**GaP (zinc blende): adjusting the share of P replaced by N to match a given bulk modulus**

The task: find the share of P replaced by N at which GaP (zinc blende) has a bulk modulus of 181.6 GPa, give or take 5.0 GPa. Each trial is a PET-OMAD-S calculation run in UPET 0.3.1. The available settings are limited to 0, 25, 50, 75 and 100 %.

At 75 %, the first calculation gives 141.2 GPa. The result falls short, and we do not yet know which way to move. Trying 50 % gives 114.5 GPa. We went the wrong way. Switching to 100 %, on the opposite side, gives 179.6 GPa. That is close enough to the target of 181.6 GPa, and we can stop.